For Mo2SeS3 (P3m1), the strain along [1-100] under uniaxial stress is to be found at which the volume per atom comes to 17.905 Å³, with a tolerance of 0.010 Å³. The runs are done with PBE+D3(BJ) in VASP. No settings other than -1, -0.5, 0, +0.5 and +1 % are accessible for the runs.

A first run at 0 % gives 17.842 Å³. It is known that stretching a crystal usually gives it more volume. With the current value too low, the search was therefore moved to +0.5 %, which gave 17.899 Å³. With this, the target of 17.905 Å³ is met within the tolerance, and the search is ended.